### Search across crystals of space group R3m for a given volume per atom

The aim is to find, among 13 crystals of space group R3m, one with a volume per atom of 11.168 Å³ within 0.700 Å³. Candidates are calculated one by one using MACE-MPA-0 in MACE 0.3.16.

For all candidates, the mean atomic mass is available in advance:

```
candidate    mean atomic mass (u)
Zr2AuIrSn2                  134.8
MnCdTe2                     105.6
ZnAl2O4                      26.2
VSi4C5                       22.3
AlInAs2                      72.9
Al5Sb2As3                    60.3
Tl3AsS3                     112.0
TaNb2AlCo8                   72.1
Al8SbP7                      34.7
FeCoNi2                      58.0
Al2In3SbAs4                  82.0
ScAlCdO4                     35.5
AlIn4As3P2                   77.3
```

The search draws on a trend seen in earlier results for crystals of space group R3m, where a higher mean atomic mass mostly comes with a larger volume per atom.

1. The first candidate is Al5Sb2As3, with a calculated volume per atom of 25.678 Å³.
2. Since the value is too high, VSi4C5 is tried next because of its lower mean atomic mass of 22.3 u. Its result is 10.792 Å³.

The value is close enough to 11.168 Å³, so this is the crystal required.